# Mean nearest-neighbour distance of Cu4ICl3 (P-43m) as a function of biaxial strain in the (111) plane

We want the biaxial strain in the (111) plane at which Cu4ICl3 (P-43m) has a mean nearest-neighbour distance of 2.3188 Å, with a tolerance of 0.0010 Å. Each run is a PBEsol calculation in GPAW 26.7.0. The available settings are -3, -2, -1 and 0 %. Values between them cannot be run.

At 0 %, the first run gives 2.3463 Å. At this point the result is too high. It is known that stretching a crystal usually moves its atoms apart. Applying this, the next setting is −1 %, and the run gives 2.3339 Å. The linear estimate from the last two runs is about −2.2 %. At −2 %, the nearest available setting, the result is 2.3227 Å. The result moved toward the target but did not reach it. So we go further, to −3 %, and get 2.3185 Å. This lies within the tolerance around the target, and the search is complete after four runs. Interpolated between the runs, the setting that gives exactly 2.3188 Å is about −2.93 %.